Objective: identify which of 9 crystals that contain titanium has a volume per atom of 13.0 Å³, within 0.5 Å³. The volume per atom is calculated for one candidate at a time with LDA in VASP. The mean atomic mass of each candidate is already known and is listed below.

| candidate | mean atomic mass (u) |
|---|---|
| HfTi4CN4 (R3m) | 43.8 |
| Hf4TiWSi2O16 (P-4m2) | 52.4 |
| Ti2SiGe (Pmmm) | 49.1 |
| Zr2HfTiSi4 (Pmm2) | 65.1 |
| ZrTiPb2O6 (Pmm2) | 64.9 |
| Sr2TiPbO6 (Fm-3m) | 52.6 |
| Ti3TaTe8 (P-3m1) | 112.1 |
| ZrTiSe4 (I-4m2) | 75.8 |
| TiMo3N4 (P-3m1) | 49.0 |

For crystals that contain titanium, earlier results indicate that mean atomic mass and volume per atom mostly rise together: a higher mean atomic mass goes with a larger volume per atom. This relation is used to select candidates.

The search begins with TiMo3N4, which gives 9.6 Å³. To raise the result, Zr2HfTiSi4 is chosen, whose mean atomic mass is higher (65.1 u). Its value is 16.5 Å³. Linear estimate: target at mean atomic mass ≈ 56.9 u. Nearest remaining candidate: Sr2TiPbO6, mean atomic mass 52.6 u. Result: 13.2 Å³. This is the crystal that was looked for. No further candidates are examined.